Target: a longitudinal speed of sound of 5.369 km/s for LaP (rock salt), within 0.020 km/s. Setting to vary: pressure. Each value is calculated with PBEsol in Quantum ESPRESSO 7.5. Runs are possible only at 0, 2, 4, 6 and 8 GPa.

The search begins at 8 GPa, where the value is 5.520 km/s. The first run used the setting at one end of the range, and its value came out too high. Only settings on one side remain, so 4 GPa is next. It gives 5.357 km/s. This is within the tolerance. The search ends after two runs. An exact value of 5.369 km/s would need about 4.29 GPa, by interpolation between the runs.